In search of the right biaxial strain in the (0001) plane: the mean nearest-neighbour distance of WSe2 (P6_3/mmc)

My question here is simple: what biaxial strain in the (0001) plane brings the mean nearest-neighbour distance of WSe2 (P6_3/mmc) to 2.5275 Å, give or take 0.0010 Å? To find out, I ran PBE+D3(BJ) calculations in GPAW. I could only run the calculations at -2.4, -1.2, 0, +1.2 and +2.4 %, so the answer has to come from those settings.

My first run, at 0 %, gives 2.5338 Å. So far the value was too high. It is well established that stretching a crystal usually moves its atoms apart, so the next setting to try was -2.4 %, and it gave 2.5207 Å. By a straight line through the last two points, the target should lie around -1.2 %. At -1.2 %, the nearest setting, the result is 2.5270 Å. This falls within the tolerance, and I stopped there.